Search over 15 crystals that contain indium for a mean nearest-neighbour distance of 2.418 Å, within 0.050 Å. Method: r2SCAN. Program: VASP. One candidate per run.

The mean atomic mass of each candidate is already known:

| candidate | mean atomic mass (u) |
|---|---|
| Sc2GaInN4 (C2/m) | 41.31 |
| ScInCu2O4 (C2/m) | 43.86 |
| Ti3InN (Pm-3m) | 54.49 |
| RbIn6Ag4 (P-6m2) | 109.62 |
| Al2In3As3P2 (Cm) | 68.51 |
| Mn4In5Ni (P4/mmm) | 85.25 |
| Na2InPb (F-43m) | 92.00 |
| Al3InBP5 (Cm) | 36.14 |
| Al5In3As4P4 (P1) | 56.43 |
| In5As3P2 (C2) | 86.08 |
| Mg5In (R32) | 39.39 |
| AlInO2 (I4mm) | 43.45 |
| La2InNi2 (P4/mbm) | 102.01 |
| InAu3BiSb (Cmmm) | 172.75 |
| Ca2InSbO6 (P4/mmm) | 41.27 |

Earlier results for crystals that contain indium show that a higher mean atomic mass mostly goes with a larger mean nearest-neighbour distance. This guides the choice.

Starting with AlInO2 gives a mean nearest-neighbour distance of 1.980 Å. That is too low. So the next candidate has a higher mean atomic mass: Mn4In5Ni, with 85.25 u. It gives 2.866 Å. A straight line through the last two results puts the target at a mean atomic mass of about 64.11 u. Of the candidates left, Al2In3As3P2 comes nearest, with 68.51 u. It gives 2.451 Å. This is the crystal searched for. The search ends.